**Selecting from crystals of three elements by band gap**

Calculations with LDA in the unnamed plane-wave code are used to search 10 crystals of three elements. The target is a band gap of 1.68 eV, with a tolerance of 0.20 eV. One candidate is calculated at a time.

Each candidate is listed with its mean atomic mass, which is known beforehand.

| candidate | mean atomic mass (u) |
|---|---|
| K2PtCl6 (Fm-3m) | 54.0 |
| RbAuBr3 (cubic perovskite) | 104.4 |
| Bi2Te2S (R3m) | 141.0 |
| LaNi2Ge2 (I4/mmm) | 80.3 |
| AgNO3 (R3m) | 34.0 |
| LaOF (P4/nmm) | 58.0 |
| Bi4Ge3O12 (I-43d) | 65.6 |
| ZnSnO3 (R3c) | 46.4 |
| SrHfO3 (Cmcm) | 62.8 |
| BHO2 (P2_1/c) | 11.0 |

Earlier results for crystals of three elements show a pattern. Those with a higher mean atomic mass mostly have a smaller band gap. This guides the choice of candidates.

First, BHO2 is calculated. Its band gap is 6.46 eV.

Too high. We move to a higher mean atomic mass and select LaNi2Ge2, with 80.3 u. There the value is 0.00 eV.

A linear estimate from the last two results points to a mean atomic mass near 62.3 u. The closest candidate left is SrHfO3, with 62.8 u. Its value is 3.97 eV.

A straight line through the two latest results suggests a mean atomic mass of about 72.9 u. Since Bi4Ge3O12 lies nearest, at 65.6 u, it is calculated next. The value is 3.64 eV.

This search closes without a result after four runs. Its guiding rule and the values found so far point to a mean atomic mass above 65.6 u and below 80.3 u. No candidate left untried lies in that window. The best approach was 0.00 eV, for LaNi2Ge2.